**Searching films that contain titanium for a wanted value of density of states near the Fermi level**

Using PBEsol in Quantum ESPRESSO, we calculated the density of states near the Fermi level of one candidate at a time, looking among 14 films that contain titanium for a value of 0.42 states/eV per atom within 0.02 states/eV per atom.

Before the search, we gathered the mean nearest-neighbour distance of each candidate from earlier calculations:

| candidate | crystal structure | film | mean nearest-neighbour distance (Å) |
|---|---|---|---|
| TiGaSb(100) | Fdd2 | 7.9 Å | 2.670 |
| Ti3Au(111) | Cu3Au type | 7.0 Å | 2.804 |
| Ti4CN3(010) | C2/m | 4.5 Å | 2.052 |
| Ti2AlN(11-20) | P6_3/mmc | 5.9 Å | 2.164 |
| TiSi(110) | rock salt | 7.1 Å | 2.490 |
| Ti2AlIr2Si3(010) | – | 9 Å, Al at the surface | 2.402 |
| Zr2Ti2CN3(11-20) | R3m | 7.8 Å | 2.074 |
| HfTi2N3(110) | I4/mmm | 8.7 Å | 2.055 |
| HfTiSi2Ge2(100) | C2 | 6.5 Å | 2.602 |
| Ti4VN5(001) | Immm | 22.2 Å | 2.057 |
| TiIrO4(010) | P2_1/c | 4.8 Å | 1.868 |
| Ti2InC(11-20) | P6_3/mmc | 4.7 Å | 2.247 |
| ZrTi2CN2(11-20) | P3m1 | 7.7 Å | 2.055 |
| Li2TiInO4(001) | – | 8 Å, In at the surface | 1.977 |

Earlier data on films that contain titanium showed a larger mean nearest-neighbour distance mostly paired with a higher density of states near the Fermi level. The next candidate was chosen with this in mind.

1. For the first candidate, HfTi2N3(110), the calculation gave 0.46 states/eV per atom.
2. The last value exceeded the target, so Ti4CN3(010), with its smaller mean nearest-neighbour distance of 2.052 Å, was calculated next, giving 0.42 states/eV per atom.

This crystal fell within the tolerance, so the search was complete after two runs.